Density of states near the Fermi level among crystals of space group P-6m2

Using LDA (VWN) in FLEUR, the density of states near the Fermi level of 8 crystals of space group P-6m2 is calculated one candidate at a time until one lies within 0.020 states/eV per atom of 0.514 states/eV per atom. Before these calculations, all structures had been relaxed with r2SCAN+D3(BJ).

The mean atomic mass of each candidate is already known and is listed below.

| candidate | mean atomic mass (u) |
|---|---|
| ReMoSe2S2 | 84.04 |
| ZnSiN2 | 30.37 |
| ReWSe2S2 | 98.69 |
| YNbTe2Se2 | 99.16 |
| SiSnN2 | 43.70 |
| TaBiP2Cl2 | 87.13 |
| NbTlTe2Se2 | 118.40 |
| ScTaP2Cl2 | 59.79 |

The choice is guided by earlier results for crystals of space group P-6m2, in which a higher mean atomic mass mostly coincides with a higher density of states near the Fermi level. The first candidate is ZnSiN2, with a density of states near the Fermi level of 0.271 states/eV per atom. The value is too low, so we turn to ScTaP2Cl2, whose mean atomic mass is higher at 59.79 u. Its result is 0.596 states/eV per atom. Joining the last two results by a straight line gives about 52.37 u as the mean atomic mass for the target. SiSnN2, with 43.70 u, is nearest among those left and gives 0.528 states/eV per atom. With a result inside the tolerance, this is the crystal sought, found after three runs.